Goal: find the thickness of a film with (110) faces that brings the mean nearest-neighbour distance of FeRh (CsCl type) to 2.5579 Å, give or take 0.0007 Å. Method: PET-OMat-S, code: UPET. Calculations can be done at 6.4, 8.5, 10.6 and 12.8 Å, and at no other setting.

The first run, at 12.8 Å, gives 2.5705 Å. The first run sat at one end of the available range and came out too high, so only settings on one side remain. The next run uses 8.5 Å and gives 2.5581 Å. That meets the target of 2.5579 Å within the tolerance, so no further runs are needed.